Goal: find the share of Sc replaced by Al at which the formation energy of YSc4N5 (Immm) reaches -1.779 eV/atom, within 0.040 eV/atom. Calculations with PBEsol in SIESTA 5.4.2 answer this. We can run at 0, 25, 50, 75 and 100 %, nothing in between.

Starting at 100 %: -1.454 eV/atom.

75 % comes next, because the first run, made at an extreme setting, gave too high a value and left settings on one side only. Result: -1.592 eV/atom.

By a straight line through the last two points, the target lies at about 41 %. The run at 50 %, the closest setting available, gives -1.759 eV/atom.

This is within the tolerance, so the search ends.